This part asks at which biaxial strain in the (0001) plane the in-plane stress of ZrHfMo4N6 (P312) comes to 2.510 GPa, with a tolerance of 0.500 GPa. To answer this, calculations were run with PET-OMAD-S in UPET. It should be kept in mind that runs are possible only at -1, -0.5, +0.5 and +1 %.

The value at +1 %, the first setting tried, is 5.066 GPa.

The current result is too high. From physics it is known that more stretching needs more tensile stress. Following this, the next run used +0.5 % and gave 2.600 GPa. This meets the target of 2.510 GPa within the tolerance, and the search ends.